The task is to find, among 12 crystals that contain mercury, the one with a mean nearest-neighbour distance of 2.38 Å within 0.03 Å. Calculations with PBEsol+D3(BJ) in GPAW treat the candidates one by one. Each candidate comes with a known mean atomic mass, given below.

\begin{tabular}{lr}
\hline
candidate & mean atomic mass (u) \\
\hline
Cd3HgTeSe3 (P3m1) & 112.8 \\
CdHg3Te4 (P-43m) & 153.1 \\
MgHgS2 (P-4m2) & 72.3 \\
HgTe (P6\_422) & 164.1 \\
ZnCdHgTe3 (P3m1) & 126.9 \\
CaHg (CsCl type) & 120.3 \\
HgCdTe2 (P-4m2) & 142.1 \\
LaHg3 (Cu3Au type) & 185.2 \\
Zn3HgSe4 (P3m1) & 89.1 \\
HgF2 (fluorite) & 79.5 \\
Hg2PI (P3m1) & 139.8 \\
Cd3HgTe4 (P-43m) & 131.0 \\
\hline
\end{tabular}

For crystals that contain mercury, earlier results link a higher mean atomic mass to a larger mean nearest-neighbour distance in most cases. The choice of the next candidate follows this trend. A calculation for CdHg3Te4, the first candidate, gives a mean nearest-neighbour distance of 2.78 Å. The value is too high, so Zn3HgSe4, with a lower mean atomic mass of 89.1 u, comes next and gives 2.44 Å. A straight line through the last two results reaches the target at a mean atomic mass near 77.8 u. Nearest among those left is HgF2 (79.5 u), with a result of 2.39 Å. With this match, the search concludes after three runs.